Which of 13 crystals that contain oxygen has a maximum zone-centre phonon frequency without LO shift of 393.5 cm⁻¹, give or take 20.0 cm⁻¹? To answer this, we calculate the maximum zone-centre phonon frequency without LO shift of one candidate after another, using vdW-DF-C09 in SIESTA.

The table below lists the volume per atom of every candidate, taken from earlier calculations.

```
candidate                 volume per atom (Å³)
CoPtO2 (R-3m)                             10.2
ScGaCu2O4 (P-3m1)                         11.8
MgHgO2 (R-3m)                             13.4
BaSnO2 (P4/nmm)                           19.1
ScAlIn2O6 (R3)                            11.5
Na2O (Pn-3m)                              21.1
MgSc3O (Pm-3m)                            17.7
CoPtSeO (R3m)                             13.7
Li2O (Pn-3m)                              12.4
Li2NbSbO6 (R-3)                           10.7
YGaO3 (cubic perovskite)                  11.1
MgO (rock salt)                            9.5
NiH2O2 (P-3m1)                             7.2
```

For crystals that contain oxygen, earlier results suggest that a larger volume per atom mostly goes with a lower maximum zone-centre phonon frequency without LO shift. This trend helps us decide which candidate to try next.

1. We start with ScGaCu2O4, whose maximum zone-centre phonon frequency without LO shift comes out as 742.2 cm⁻¹.
2. Since we are above the target, the next candidate should have a larger volume per atom. We choose MgHgO2, whose volume per atom is 13.4 Å³, and get 653.3 cm⁻¹.
3. A straight line through the last two results puts the target at a volume per atom of about 18.1 Å³. Nearest remaining: MgSc3O (17.7 Å³), which gives 427.3 cm⁻¹.
4. A straight line through the last two results puts the target at a volume per atom of about 18.3 Å³. Of the candidates left, BaSnO2 is closest, at 19.1 Å³. It gives 398.5 cm⁻¹.

The search among the crystals is complete, since this one meets the target of 393.5 cm⁻¹.